The question is at which biaxial strain in the (001) plane the in-plane stress of ZrTiPb2O6 (P4mm) reaches -3.0 GPa, to within 0.4 GPa. We answer it by calculation with PBEsol in the unnamed code. It is worth stating the constraint explicitly: the only settings available for runs are -2.4, -1.2, +1.2 and +2.4 %.

The first run, at +1.2 %, gives 2.2 GPa.
The value so far is too high. Since more stretching needs more tensile stress, the next setting should lie on the side this indicates, and so we take -1.2 %, which gives -1.8 GPa.
Treating the last two runs as lying on a straight line, the target falls at about -1.9 %. At -2.4 %, the nearest available setting, we find -3.1 GPa.
That lies within the tolerance of the target, so the search ends here.